To find which of 14 films with (11-20) faces that contain oxygen has an electron affinity of 3.456 eV within 0.200 eV, we run r2SCAN calculations in VASP 6.6.1, one candidate at a time. All calculations start from structures that had already been relaxed with PBEsol.

For reference, the following table lists the band gap of each candidate, taken from earlier calculations.

```
candidate            crystal structure                    film  band gap (eV)
MgZn3O4(11-20)                    P3m1                   6.5 Å          2.247
AlGaO3(11-20)                      R3c                   9.8 Å          2.852
MgO2(11-20)                       R-3m                   7.9 Å          2.855
YAlO3(11-20)                         –   8 Å, O at the surface          4.636
Zn5Cd3Hg2O10(11-20)                  –  8 Å, Hg at the surface          1.392
AlInCu2O4(11-20)                  R-3m                   7.7 Å          0.513
Y3Al3Se2O7(11-20)                    –  8 Å, Se at the surface          3.027
AlBiO3(11-20)                      R3c                  10.7 Å          2.529
ZnCdO2(11-20)                        –  8 Å, Cd at the surface          1.099
HfTeO(11-20)                      P3m1                   8.8 Å          1.379
KScO2(11-20)                      R-3m                   9.6 Å          3.216
MgO(11-20)                    wurtzite                   9.9 Å          3.762
BeO(11-20)                    wurtzite                   8.1 Å          6.793
NaCoO2(11-20)                     R-3m                   8.7 Å          0.456
```

Earlier results for films with (11-20) faces that contain oxygen show that those with a larger band gap mostly have a smaller electron affinity, which helps guide the choice here.

First up is ZnCdO2(11-20), which gives 4.821 eV. Too high, so a larger band gap is called for. The next choice is MgO2(11-20), at 2.855 eV, and it yields 1.889 eV. A linear estimate from the last two results points to a band gap near 1.917 eV. The nearest remaining candidate is MgZn3O4(11-20), at 2.247 eV, which yields 3.860 eV. A linear estimate through the two most recent results gives a band gap of about 2.372 eV. Of the candidates still available, AlBiO3(11-20) lies nearest at 2.529 eV, and its result is 3.571 eV. So this crystal is the one sought, found in four runs.